Tuning the in-plane stress of Hf2Pd (I4/mmm) by biaxial strain in the (001) plane

Problem: for Hf2Pd (I4/mmm), which biaxial strain in the (001) plane brings the in-plane stress to -0.67 GPa within 0.10 GPa? Each trial is a SevenNet-0 calculation in SevenNet. The available settings are limited to -1, -0.5, +0.5 and +1 %.

A first run at -1 % yields -1.19 GPa. With the value too low and given that more stretching needs more tensile stress, the search moves to +0.5 %. Result: 0.62 GPa. Drawing a straight line through the last two points puts the target near -0.57 %. We run the nearest setting, -0.5 %, and get -0.61 GPa. Close enough to -0.67 GPa, within the tolerance. Done.